### Screening iodine-doped crystals for a given substitution energy

Which of 9 iodine-doped crystals has a substitution energy of −0.455 eV, within 0.070 eV? To answer this, the substitution energy is computed with r2SCAN+D3(BJ), using the unnamed plane-wave code, for one candidate at a time.

For each candidate, the distance to the site's neighbours has already been calculated. These values are given in the table that follows.

```json
[
  {"candidate": "Zr2TeSe2S", "crystal structure": "P3m1", "defect": "I-doped, cell of 48 atoms", "mean distance to neighbours (Å)": 2.9809},
  {"candidate": "Mo3TeSeS4", "crystal structure": "Cm", "defect": "I-doped, cell of 45 atoms", "mean distance to neighbours (Å)": 2.7232},
  {"candidate": "Zr3TiTe7Se", "crystal structure": "P3m1", "defect": "I-doped, cell of 36 atoms", "mean distance to neighbours (Å)": 2.9963},
  {"candidate": "TaS2", "crystal structure": "P6_3/mmc", "defect": "I-doped, cell of 24 atoms", "mean distance to neighbours (Å)": 2.8486},
  {"candidate": "HfSnSe2S2", "crystal structure": "P3m1", "defect": "I-doped, cell of 24 atoms", "mean distance to neighbours (Å)": 2.9564},
  {"candidate": "GaInTeSe", "crystal structure": "R3m", "defect": "I-doped, cell of 28 atoms", "mean distance to neighbours (Å)": 2.8361},
  {"candidate": "Hf2TeSeS2", "crystal structure": "P3m1", "defect": "I-doped, cell of 24 atoms", "mean distance to neighbours (Å)": 2.9334},
  {"candidate": "Hf4TaTe4S6", "crystal structure": "P-3m1", "defect": "I-doped, cell of 60 atoms", "mean distance to neighbours (Å)": 2.9227},
  {"candidate": "SiTe2", "crystal structure": "CdI2 type", "defect": "I-doped, cell of 54 atoms", "mean distance to neighbours (Å)": 2.9876}
]
```

Among iodine-doped crystals, a larger distance to the site's neighbours has mostly gone with a lower substitution energy in earlier results, and the search makes use of this.

1. The first candidate is I-doped Hf2TeSeS2, whose substitution energy comes out as −0.184 eV.
2. Because the last result is too high, the search moves to a crystal with a larger distance to the site's neighbours, namely I-doped HfSnSe2S2 (2.9564 Å). The result is 1.075 eV.
3. The calculation for I-doped HfSnSe2S2 does not follow the expected trend and takes the result further from the target. This indicates that more than the distance to the site's neighbours is involved, and the search carries on. Because the last result is too high, the search moves to a crystal with a larger distance to the site's neighbours, namely I-doped Zr3TiTe7Se (2.9963 Å). The result is −0.447 eV.

That result is within the tolerance, so this is the crystal that was sought.